### Crystals with the cubic perovskite structure that contain oxygen: selection by density

Goal: a density of 8.61 g/cm³, within 0.10 g/cm³, among 12 crystals with the cubic perovskite structure that contain oxygen. Method PBE, program VASP, one crystal per run. Table of candidates with mean atomic mass, known in advance:

```
candidate  mean atomic mass (u)
AlRuO3                       35
RuBiO3                       72
SrMoO3                       46
YFeO3                        39
SrVO3                        37
YScO3                        36
CaMoO3                       37
VPbO3                        61
KTaO3                        54
ScInO3                       42
NdAlO3                       44
BaMoO3                       56
```

For crystals with the cubic perovskite structure that contain oxygen, earlier results give a trend: where the mean atomic mass is higher, the density is mostly higher. The choice of candidates follows this.

Start with RuBiO3: 9.43 g/cm³.

Above target. The next candidate, VPbO3, has a lower mean atomic mass of 61 u and returns 8.57 g/cm³.

Accepted as the crystal looked for. Total: two runs.